Which value of the biaxial strain in the (0001) plane gives InAs (wurtzite) the wanted maximum zone-centre phonon frequency without LO shift

This section finds the biaxial strain in the (0001) plane that gives InAs (wurtzite) a maximum zone-centre phonon frequency without LO shift of 213 cm⁻¹, within 1 cm⁻¹. All runs used PBEsol as implemented in VASP 6.6.1. Only -0.5, 0, +0.5 and +1 % are available as settings for the runs.

We started at 0 %. This gives 210 cm⁻¹. This is too low. To find the direction, we made a second run at +1 %, which gives 204 cm⁻¹. A straight line through the last two runs points to about −0.50 %. The run at −0.5 %, the nearest setting, gives 213 cm⁻¹. The result is close enough to 213 cm⁻¹, so no further runs were needed.